Finding the pressure at which SiC (P6_3mc) reaches a target density

At what pressure is the density of SiC (P6_3mc) 3.245 g/cm³, to within 0.010 g/cm³? We find out with PBEsol calculations in Quantum ESPRESSO 7.5. Runs are possible only at 0, 4, 8 and 12 GPa.

At 4 GPa, the first result is 3.280 g/cm³.
Because pressure raises the density, a value that is too high calls for a step toward 0 GPa. That run yields 3.223 g/cm³.
No setting reaches 3.245 g/cm³ within the tolerance. 0 GPa and 4 GPa are neighbours, and their results bracket the target, but neither lies within the tolerance. The closest is 0 GPa, with 3.223 g/cm³. A straight line between the two results reaches 3.245 g/cm³ at about 1.5 GPa.